Here are 12 crystals that contain sulfur. We want one whose maximum zone-centre phonon frequency without LO shift comes to 307.02 cm⁻¹, within 10.00 cm⁻¹. Candidates are calculated one after another with PET-MAD-S 1.6 in UPET.

Each candidate's mean nearest-neighbour distance is already known from past calculations. The table gathers them in one place.

| candidate | mean nearest-neighbour distance (Å) |
|---|---|
| Hg4SeS3 (P3m1) | 2.58 |
| Sn3Te2S (I4/mmm) | 3.00 |
| Zn2Hg4Te3S3 (P3m1) | 2.58 |
| MgHg4S5 (I-4m2) | 2.53 |
| MgZn3Bi2S (P4/mmm) | 2.73 |
| Mg2Pb3SeS4 (Imm2) | 2.75 |
| RbNa2S3 (Amm2) | 2.56 |
| SnPb2SeS2 (Imm2) | 2.95 |
| AlCuSeS (Pmm2) | 2.31 |
| CsY2CuS4 (Cmcm) | 2.62 |
| Bi2SO2 (Pnnm) | 2.39 |
| Cd8Se5S3 (C2/m) | 2.77 |

Earlier results for crystals that contain sulfur show a pattern. Those with a larger mean nearest-neighbour distance mostly have a lower maximum zone-centre phonon frequency without LO shift. That helps steer the search.

The first calculation is for Bi2SO2. It yields 536.24 cm⁻¹.

This is above the target. A candidate with a larger mean nearest-neighbour distance should help, and Mg2Pb3SeS4 has one, at 2.75 Å. Its result is 306.41 cm⁻¹.

It lies within the tolerance, so this is the crystal that was sought. The search took two runs.